Which of 11 crystals of space group I4/mmm that contain hafnium has an elastic constant C12 of 34.52 GPa, within 6.00 GPa? The elastic constant C12 is calculated for one candidate at a time, with PET-OMat-S in UPET 0.3.1.

Earlier calculations provide the mean nearest-neighbour distance of every candidate. The values are shown below.

| candidate | mean nearest-neighbour distance (Å) |
|---|---|
| HfCr2N3 | 2.042 |
| Zr7HfN8 | 2.282 |
| Hf4Sb4C | 2.655 |
| ZrHf3N4 | 2.260 |
| ZrHf2TiN4 | 2.226 |
| HfTa2C3 | 2.243 |
| Hf2VN3 | 2.159 |
| LiHf2 | 3.022 |
| CsHf2P2 | 2.872 |
| Zr2HfCN2 | 2.292 |
| Hf4NbN5 | 2.235 |

For crystals of space group I4/mmm that contain hafnium, earlier results indicate that the elastic constant C12 mostly falls as the mean nearest-neighbour distance rises. Candidates were therefore chosen on this basis.

Hf4NbN5 is calculated first. An elastic constant C12 of 228.48 GPa is obtained. Since the value is too high, a candidate with a larger mean nearest-neighbour distance is chosen. LiHf2 (3.022 Å) gives 35.61 GPa. The target of 34.52 GPa is matched within the tolerance by this crystal, and the search was closed after two runs.